I wanted to find which of 10 crystals that contain selenium has an effective electron mass of 0.17 mₑ, within 0.02 mₑ, calculating the effective electron mass for one candidate at a time with PW91 in SIESTA. Before these calculations, I relaxed all structures with PBE.

The table below gives the band gap of each candidate, taken from earlier calculations.

| candidate | band gap (eV) |
|---|---|
| MgZn2SeS2 (P3m1) | 1.823 |
| Pb2SeS (R3m) | 0.832 |
| Ba2ZnCdSe2O2 (Pm) | 0.546 |
| Ba4ZnCd3Se4O4 (Pm) | 0.648 |
| RbLuTeSe (Pmm2) | 1.676 |
| KLuTeSe (Pmm2) | 1.837 |
| Ge2SnTe2Se (Cm) | 0.324 |
| BaCdSeO (Pm) | 0.451 |
| Ba4Zn3CdSe4O4 (Pm) | 0.647 |
| SrLi4Se2Br2 (P4/mmm) | 2.725 |

To choose among the candidates, I rely on earlier results for crystals that contain selenium, which show that those with a larger band gap mostly have a larger effective electron mass.

1. My first calculation was for Pb2SeS. It gave 0.61 mₑ.
2. To bring the value down, I picked Ge2SnTe2Se, with a smaller band gap (0.324 eV), and got 0.16 mₑ.

This is the crystal the search was meant to find, and no further candidates need checking.